### Screening of films that contain tellurium by ionisation energy

The aim was to find which of 8 films that contain tellurium had an ionisation energy of 5.792 eV, within 0.030 eV. The ionisation energy was calculated for one candidate at a time with PBE+D3 in CP2K. The structures used here came from an earlier relaxation with PBEsol. Each candidate's band gap, known from previous calculations, is shown in the table below.

| candidate | crystal structure | film | band gap (eV) |
|---|---|---|---|
| Hg6Te5Se(010) | Cm | 6.8 Å | 0.780 |
| HgTe(100) | zinc blende | 4.6 Å | 1.690 |
| Cd2TeSe(11-20) | R3m | 4.5 Å | 2.045 |
| Mg2Zn2TeSe3(11-20) | – | 8 Å, Te at the surface | 2.207 |
| CdHgTeSe(11-20) | R3m | 6.7 Å | 1.138 |
| Zn2Cd2TeSe3(010) | Cm | 10.5 Å | 1.480 |
| Zn3Cd2Te2S3(11-20) | R3m | 8.2 Å | 1.618 |
| ZnHg2Te2S(010) | Imm2 | 8.8 Å | 0.551 |

Previous results for films that contain tellurium indicated that the ionisation energy mostly rose with the band gap, those with a larger band gap having a higher ionisation energy. The search followed this. Hg6Te5Se(010) came first and gave an ionisation energy of 4.850 eV. Too low, so the search moved to a larger band gap, choosing Mg2Zn2TeSe3(11-20) at 2.207 eV. It gave 5.806 eV. That result was within the tolerance, and the search among the crystals ended with this one.